## Pressure needed for the target magnetocrystalline anisotropy per volume of MnNiSi (P6_3/mmc)

This report tracks a search for the pressure that brings the magnetocrystalline anisotropy per volume of MnNiSi (P6_3/mmc) to -0.011 MJ/m³ within 0.007 MJ/m³, using PBEsol in VASP. The available settings are limited to 0, 1.5, 3 and 6 GPa.

Starting at 0 GPa gives -0.040 MJ/m³.

Since the first run, at an extreme setting, came out too low, settings on only one side are left. Next: 1.5 GPa, giving -0.012 MJ/m³. With -0.012 MJ/m³ at 1.5 GPa, the target is met after two runs.